Which of 10 crystals that contain germanium has an effective electron mass of 0.139 mₑ, within 0.020 mₑ? To answer this, the candidates are calculated one at a time with LDA in CP2K 2026.2. All structures had first been relaxed with PBE.

Earlier calculations give the band gap for every candidate. They are listed below.

| candidate | band gap (eV) |
|---|---|
| SiGe5N8 (R-3m) | 1.96 |
| Ge2SnN4 (Imma) | 0.57 |
| Al4SiGeS10 (Pmn2_1) | 1.72 |
| Si3Ge3N8 (Cc) | 3.39 |
| Si2GeN4 (Cc) | 3.31 |
| Si3GeSn4O16 (Imm2) | 1.26 |
| Si3Ge3N8 (C2) | 2.80 |
| GeO2 (Cc) | 3.20 |
| Ge2Sn2Te3S (Cm) | 0.46 |
| Mg4Ti2SiGeO12 (R3) | 3.16 |

Earlier results for crystals that contain germanium show that those with a larger band gap mostly have a larger effective electron mass. This guides the choice. Si2GeN4 is the first candidate. Its effective electron mass is 0.610 mₑ. The value is too high. So the search moves to a smaller band gap. The next candidate is Al4SiGeS10 (1.72 eV), which gives 0.321 mₑ. On a straight line through the last two points, the target lies at a band gap of about 0.72 eV. Ge2SnN4, with 0.57 eV, is nearest among those left. Its result is 0.126 mₑ. This is the crystal that was looked for. The search ends here.